# Finding a crystal with a wanted maximum zone-centre phonon frequency without LO shift among crystals of space group Imm2 that contain silicon

This search goes through 11 crystals of space group Imm2 that contain silicon looking for a maximum zone-centre phonon frequency without LO shift of 361.40 cm⁻¹ within 20.00 cm⁻¹. The maximum zone-centre phonon frequency without LO shift of each candidate comes from a separate MACE-MPA-0 calculation in MACE.

Each candidate's mean nearest-neighbour distance is known from previous calculations and is listed below.

| candidate | mean nearest-neighbour distance (Å) |
|---|---|
| Si2Ge2PbC | 2.239 |
| Si3Ge2O10 | 1.654 |
| Hf2SiSnO8 | 1.924 |
| V3Co2RuSi3 | 2.359 |
| CoNiMoSi6 | 2.354 |
| NbWMoSi6 | 2.622 |
| TiSi2GeO8 | 1.803 |
| Co3PdRuSi10 | 2.331 |
| SrZn2Si2 | 2.684 |
| HfNbSiO6 | 1.985 |
| Si2SnPbO8 | 1.826 |

The search draws on a trend seen in earlier results for crystals of space group Imm2 that contain silicon: a larger mean nearest-neighbour distance mostly comes with a lower maximum zone-centre phonon frequency without LO shift. For HfNbSiO6, the first candidate, we get 665.51 cm⁻¹. The result is above the target. Next is CoNiMoSi6, whose mean nearest-neighbour distance is larger at 2.354 Å, and it comes out at 361.08 cm⁻¹. This is the crystal we were looking for, and the search ends here.